Using PBE+D3(BJ) in the unnamed plane-wave code, we calculate the Young's modulus of 10 crystals of space group P2/m, one at a time, until we find one at 62.4 GPa within 2.0 GPa. The table below gives the mean nearest-neighbour distance for each candidate, taken from earlier calculations.

```
candidate   mean nearest-neighbour distance (Å)
TaBiBr8                                    2.59
Bi4Te3S3                                   2.86
ZrTi2SnTe8                                 2.80
ZrPtS4                                     2.45
TaAsBr8                                    2.52
ZrSnS4                                     2.56
TaSnSe4                                    2.62
PtSnS4                                     2.43
HfSnSe2S2                                  2.61
TaSnS4                                     2.49
```

Among crystals of space group P2/m, a larger mean nearest-neighbour distance usually goes with a lower Young's modulus, according to earlier results. This helps us decide which candidate to try next.

1. Our first calculation is for PtSnS4, with a result of 73.8 GPa.
2. We are too high, which points to a crystal with a larger mean nearest-neighbour distance. With 2.52 Å, TaAsBr8 fits, and it gives 23.5 GPa.
3. Joining the last two results with a straight line points to a mean nearest-neighbour distance of about 2.45 Å. Among the remaining crystals, ZrPtS4 is closest with 2.45 Å. It yields 63.2 GPa.

This is the crystal that meets the target, found after three runs.